The task is to find, among 9 crystals of three elements, a crystal with a bulk modulus of 48.9 GPa, within 5.0 GPa. Each candidate is calculated in turn with PET-OMat-S in UPET 0.3.1. Earlier work has given us the volume per atom for all candidates, shown in the following table.

```
candidate          volume per atom (Å³)
Al2CuRu (Amm2)                   13.445
Ga8AuSb (C222)                   20.775
NiPd5Te6 (P-3m1)                 21.444
VWO5 (Pmma)                      11.724
In6PN5 (P3m1)                    17.550
WSiC2 (P6_3mc)                   11.719
Al2RhIr (P4/mmm)                 13.607
Ru4Ge3Pb (R3)                    15.867
NbIn2Ni9 (P4/mmm)                12.762
```

In earlier results for crystals of three elements, volume per atom and bulk modulus mostly move in opposite directions: a larger volume per atom tends to mean a lower bulk modulus.

We start with Al2CuRu, whose bulk modulus comes out as 152.1 GPa.

Too high. We move to Ga8AuSb, whose volume per atom is larger at 20.775 Å³, and get 51.5 GPa.

This crystal is the one we were looking for, and the search stops here.